The task is to pick out, from 11 crystals of three elements, a crystal whose minimum direct gap is 3.8 eV within 0.1 eV. Candidates are run one after another with PW91 in GPAW. Before these runs the structures were relaxed with a different method, PBEsol. Each candidate's mean atomic mass, known beforehand, is listed below.

```
candidate	structure	mean atomic mass (u)
Al5GaN6	P31m	24.06
ZrTi2O6	C2	31.44
YAlSe3	R-3c	70.56
TaAlFe2	Heusler	79.91
TaNO	C2/m	70.32
LiAlTe2	I-42d	72.28
Zn2TeSe	P3m1	84.33
AlIn3O6	Cm	46.74
Hf2N2O	Cmc2_1	80.20
MgZn3O4	Pm	35.56
InAlSb2	R3m	96.33
```

Earlier results for crystals of three elements show that those with a higher mean atomic mass mostly have a smaller minimum direct gap. Used this to choose the next candidate.

1. The first crystal calculated is InAlSb2, giving 0.4 eV.
2. Since the last result is too low, tried MgZn3O4 (a lower mean atomic mass, 35.56 u) and got 1.4 eV.
3. That is below the target. Moved to a lower mean atomic mass with Al5GaN6, at 24.06 u. Result: 3.8 eV.

This is the crystal sought (target 3.8 eV). Search stopped after three runs.